Setting the biaxial strain in the (0001) plane to reach a chosen volume per atom in NaMg14V (P-6m2)

We want to find the biaxial strain in the (0001) plane at which the volume per atom of NaMg14V (P-6m2) reaches 23.33 Å³, within 0.04 Å³. We answer this with calculations using MACE-MPA-0 in MACE. Only the following settings are possible for the runs: -0.8, 0, +0.8 and +1.6 %.

The first run is at 0 %. It gives 22.81 Å³.
The result was too low, so the setting had to change. From physics, stretching a crystal usually gives it more volume. This points to +0.8 %, which gave 23.08 Å³.
A linear estimate from the last two runs gives about +1.54 %. The closest setting we have is +1.6 %. The run there gives 23.35 Å³.
That is close enough to the target of 23.33 Å³. The search stops here.